## Finding a wanted Debye temperature among crystals that contain arsenic

The task is to identify, from 16 crystals that contain arsenic, a crystal whose Debye temperature equals 211 K within 10 K. I proceed candidate by candidate, calculating the Debye temperature with PBEsol in VASP.

The following table summarises the mean nearest-neighbour distance of each candidate, taken from calculations carried out earlier.

| candidate | mean nearest-neighbour distance (Å) |
|---|---|
| Ca3GeAs (Pm-3m) | 2.94 |
| CaRu2As2 (I4/mmm) | 2.57 |
| NbAs (WC type) | 2.62 |
| KSr2AsCl2 (P-6m2) | 3.10 |
| Ga3AsP2 (P3m1) | 2.37 |
| Ca2AsI (R-3m) | 3.00 |
| Rb2BiAsO6 (Fm-3m) | 2.11 |
| Cd2Si2Sb3As (C2) | 2.53 |
| B3AsP2 (Cmc2_1) | 1.97 |
| GaIn2As2P (P3m1) | 2.49 |
| Ga3InAs4 (P-43m) | 2.48 |
| Al4AsP3 (P-4m2) | 2.38 |
| Li4ZnCd3As4 (P-43m) | 2.63 |
| K4NiPdAs4 (C2/m) | 2.73 |
| Al2Ga3Sb4As (Cm) | 2.58 |
| AlIn3As3P (Amm2) | 2.51 |

Among crystals that contain arsenic, a larger mean nearest-neighbour distance has mostly gone together with a lower Debye temperature in earlier results, and I let this guide my choice.

1. The first candidate is Rb2BiAsO6, with a Debye temperature of 480 K.
2. Since the value exceeds the target, the next candidate should have a larger mean nearest-neighbour distance. I chose Al2Ga3Sb4As (2.58 Å) and obtained 278 K.
3. A linear estimate from the last two results places the target near a mean nearest-neighbour distance of 2.74 Å. The closest remaining candidate is K4NiPdAs4 (2.73 Å), which gives 204 K.

This is the crystal I was looking for, so the search ends here, after three runs.